This section reports on a search among 11 films with (110) faces that contain cobalt for one with a density of states near the Fermi level of 0.40 states/eV per atom, with a tolerance of 0.02 states/eV per atom. Each candidate is calculated in turn with r2SCAN in the unnamed code.

The mean nearest-neighbour distance of each candidate is known from earlier calculations and is listed below.

```
candidate,crystal structure,film,mean nearest-neighbour distance (Å)
Ti2FeCo(110),–,"8 Å, Co at the surface",2.460
Al5Co4Ru(110),P4/mmm,8.1 Å,2.425
MnAlCo2(110),–,"10 Å, Al at the surface",2.426
Ta8Co(110),I4/mmm,6.8 Å,2.723
Al5CoRu4(110),P4/mmm,8.3 Å,2.528
TaAlCo2(110),Heusler,4.2 Å,2.423
AlCo(110),CsCl type,12.0 Å,2.414
Al4GaCo5(110),P4/mmm,6.0 Å,2.413
Fe3Co5Ag2(110),–,"10 Å, Ag at the surface",2.431
CoNiSi4(110),C2/m,10.8 Å,2.276
FeCo(110),–,"10 Å, Fe at the surface",2.405
```

The choice among the candidates draws on earlier results for films with (110) faces that contain cobalt, in which those with a larger mean nearest-neighbour distance mostly also have a higher density of states near the Fermi level. The search started from Fe3Co5Ag2(110), for which the calculated density of states near the Fermi level is 0.54 states/eV per atom. The last result is too high, so a crystal with a smaller mean nearest-neighbour distance was taken next: FeCo(110), with a mean nearest-neighbour distance of 2.405 Å. It gave 0.41 states/eV per atom. The result matches the target of 0.40 states/eV per atom, so this is the crystal that was looked for.